The task is to find the biaxial strain in the (0001) plane at which the in-plane stress of SiC (R3m) reaches −6.4 GPa, within 0.9 GPa, using MACE-MPA-0 calculations in MACE 0.3.16. Only the settings -1.5, -0.75, +0.75 and +1.5 % were available for the runs.

At −1.5 %, the first run yields −8.9 GPa. It is known that more stretching needs more tensile stress. With the current value too low, this points to +0.75 %, and the result there is 4.2 GPa.

The last two runs, joined by a straight line, point to about −1.07 %. The run is made at −0.75 %, the nearest available setting, with a result of −4.4 GPa. The search ends without a match. Settings −1.5 % and −0.75 % are neighbours and their results bracket −6.4 GPa, yet both fall outside the tolerance. Of the two, −0.75 % comes closest at −4.4 GPa. Linear interpolation puts the target at about −1.08 %.

The complete set of runs, in the order in which they were made, is given in the table below.

```
strain (%)  in-plane stress (GPa)
−1.5                         −8.9
0.75                          4.2
−0.75                        −4.4
```